To find which of 12 crystals that contain magnesium reaches a transverse speed of sound of 1.942 km/s within 0.090 km/s, calculations with PET-OMAD-S in UPET 0.3.1 are made candidate by candidate.

Values of the volume per atom for all candidates are available from earlier calculations and appear below.

| candidate | structure | volume per atom (Å³) |
|---|---|---|
| Mg6SeS5 | P-62m | 17.979 |
| Mg3ZnTe4 | P-43m | 31.951 |
| Mg3Cd2Se2S3 | R3m | 24.773 |
| SrMg | CsCl type | 35.080 |
| Mg2Zn3Te3Se2 | R3m | 27.404 |
| MgZnCdS3 | C222_1 | 22.043 |
| BaMg2N2 | P2/m | 17.998 |
| MgSO4 | Cmcm | 11.120 |
| Mg4TeSe3 | P-43m | 27.840 |
| MgZn3O4 | Cm | 11.836 |
| Mg4Ag4BiSb3 | P-43m | 23.002 |
| MgHgSe2 | R3m | 27.439 |

The choice is guided by earlier results for crystals that contain magnesium: in these, a larger volume per atom mostly comes with a lower transverse speed of sound.

1. The search starts with MgZnCdS3, which gives 2.346 km/s.
2. Next, because the value is too high, comes Mg3Cd2Se2S3, whose volume per atom of 24.773 Å³ is larger. Its result is 2.014 km/s.

Since this is within the tolerance of the target value, this crystal is the one that was looked for, found after two runs.